I searched for the biaxial strain in the (0001) plane that gave Tl3AsS3 (R3m) an in-plane stress of 0.21 GPa within 0.05 GPa, calculating each setting with PBEsol in VASP. I was limited to runs at -1.6, -0.8, +0.8 and +1.6 %, so no intermediate settings were tried.

My first run was at +1.6 %. It gave 0.44 GPa.

With the result too high, I used the fact that more stretching needs more tensile stress to pick the side of the next step. +0.8 % gave 0.24 GPa. Since that was close enough to 0.21 GPa, no further runs were needed.